Using VASP with r2SCAN, we search for the biaxial strain in the (111) plane that brings the density of Pd (fcc) to 11.82 g/cm³ within 0.02 g/cm³. Calculations are available only at -1.5, -0.75, 0, +0.75 and +1.5 %.

We begin at -1.5 % and obtain 11.95 g/cm³. With the value too high, the next step follows from physics: stretching a crystal usually lowers its density. Hence 0 %, giving 11.79 g/cm³. The target lies between the results at -1.5 % and 0 %, so -0.75 % is tried next. It gives 11.87 g/cm³. No available setting reaches the target of 11.82 g/cm³ within tolerance. The results for the neighbours -0.75 % and 0 % lie on either side, with 0 % closest at 11.79 g/cm³. A straight line between them meets the target at about -0.28 %.